### Tuning the mean nearest-neighbour distance of ScZnAlO4 (R3m) by biaxial strain in the (0001) plane

At which biaxial strain in the (0001) plane does the mean nearest-neighbour distance of ScZnAlO4 (R3m) reach 1.941 Å, within 0.001 Å? We answer this with MACE-MPA-0 calculations in MACE. Only the settings -3, -2, -1 and 0 % are available, so the search is limited to these values.

At -3 %, the first result is 1.934 Å.

So far the result is too low. We know that stretching a crystal usually moves its atoms apart, so the next run uses -1 %. It gives 1.941 Å. The value lies within the tolerance of the target, so no further runs are needed.